Target: an ionisation energy of 5.40 eV ± 0.04 eV, among 15 sheets that contain hafnium. Each ionisation energy is calculated individually with PBE+D3(BJ) in the unnamed code.

Earlier calculations give the following values of mean nearest-neighbour distance for the candidates.

```
candidate           form  mean nearest-neighbour distance (Å)
HfPt2S6     single layer                               2.4163
Zr3HfS8         2 layers                               2.5494
Hf3TiSe8    single layer                               2.6259
HfSeS           5 layers                               2.5842
HfSn2SeS5   single layer                               2.5691
ZrHfSn2S8   single layer                               2.5393
Hf3Se2S4    single layer                               2.5658
Hf4PtSe2S8  single layer                               2.5158
Zr3Hf2S10       2 layers                               2.5488
ZrHf2Te2S4  single layer                               2.6168
HfBrN       single layer                               2.3340
HfPt2Se6        2 layers                               2.5407
Hf4Se3S5    single layer                               2.5739
HfSe2           5 layers                               2.6711
ZrHf2TiS8   single layer                               2.4974
```

The choice of candidate follows a trend seen in earlier results for sheets that contain hafnium: a larger mean nearest-neighbour distance mostly comes with a lower ionisation energy.

The first candidate is Hf4Se3S5, with an ionisation energy of 5.87 eV. Since the value is too high, we choose HfSe2, whose mean nearest-neighbour distance is larger at 2.6711 Å. The result is 5.43 eV. With this result, the sought crystal is found and the search is complete.